## The biaxial strain in the (0001) plane at which LaGa2 (P6/mmm) reaches a chosen volume per atom

We look for the biaxial strain in the (0001) plane that brings the volume per atom of LaGa2 (P6/mmm) to 23.92 Å³, allowing a deviation of 0.03 Å³. The runs are r2SCAN calculations carried out in VASP. Calculations are available only at -0.5, 0, +0.5 and +1 %, so the answer has to be chosen from among these settings.

A first calculation at +0.5 % yields 24.07 Å³.

As the value we have is too high, we use the fact that stretching a crystal usually gives it more volume to decide where to go next. This points to 0 %, for which the calculation gives 23.90 Å³.

That is close enough to the target, and the search is complete after two runs.